**Finding the biaxial strain in its plane at which Sb2S3 (single layer) reaches a target ionisation energy**

At which biaxial strain in its plane does the ionisation energy of Sb2S3 (single layer) come to 5.743 eV, within 0.006 eV? This was determined from revPBE+D3(BJ) calculations in CP2K. Within this study, runs can be made at 0, +0.8, +1.6 and +2.4 % and at no other setting.

Our initial setting of 0 % gives 5.664 eV. +0.8 % was tried next, because the first run, made at the end of the range of settings, gave a value that was too low and left candidates on one side only. It gave 5.724 eV. That step was correct in direction but too short. At +1.6 %, further on, the result is 5.755 eV. Neither +0.8 % nor +1.6 %, which are neighbouring settings, gives a result within the tolerance, although the target of 5.743 eV lies between their values. The closest result is that of +1.6 %, namely 5.755 eV. A linear estimate between the two points gives about +1.29 %.